### Determination of the biaxial strain in the (0001) plane at which Si3Ge3N8 (R3) attains a prescribed volume per atom

The biaxial strain in the (0001) plane at which the volume per atom of Si3Ge3N8 (R3) attains 10.20 Å³, to within 0.02 Å³, is to be determined. For this purpose, calculations are carried out with PBEsol using VASP. The settings open to calculation are restricted to -1.5, -0.75, 0, +0.75 and +1.5 %.

At +0.75 %, the first run yields 10.55 Å³. The value obtained so far is too high. Since stretching a crystal usually gives it more volume, the next run is made at 0 %, which gives 10.43 Å³.

From a straight line through the two most recent results, the target is expected at about −1.44 %. At −1.5 %, the closest setting available, 10.19 Å³ is obtained. This value lies within the tolerance of the target, so the search is concluded after three runs.